Finding a crystal with the wanted volume per atom among crystals that contain gallium

I looked for a crystal among 9 crystals that contain gallium with a volume per atom of 14.6 Å³, give or take 0.8 Å³. Each candidate was calculated in turn with PBE in Quantum ESPRESSO.

I had the mean atomic mass for every candidate beforehand. Here it is:

```
candidate,mean atomic mass (u)
Al3GaO6 (Cm),25
Ga2InSb3 (P6_3mc),103
Al5Ga2As6P (Cm),54
Al2Ga2BiAs3 (Pm),78
GaInSe3 (R-3),84
Sr2GaAgO4 (P4/mmm),52
GaInHgTe4 (I-4),128
YAl2GaN4 (P3m1),34
AlGa4P2N3 (Cm),41
```

In earlier results for crystals that contain gallium, the volume per atom is mostly larger when the mean atomic mass is higher. This trend guides the choice. The first candidate is Ga2InSb3, and its volume per atom comes out as 32.0 Å³. Since the result is above the target, I picked YAl2GaN4, with a lower mean atomic mass of 34 u. Its result is 12.7 Å³. Drawing a straight line through the last two results points to a mean atomic mass near 41 u. I ran AlGa4P2N3, with 41 u, and got 14.8 Å³. This crystal is the match, and the search is finished after three runs.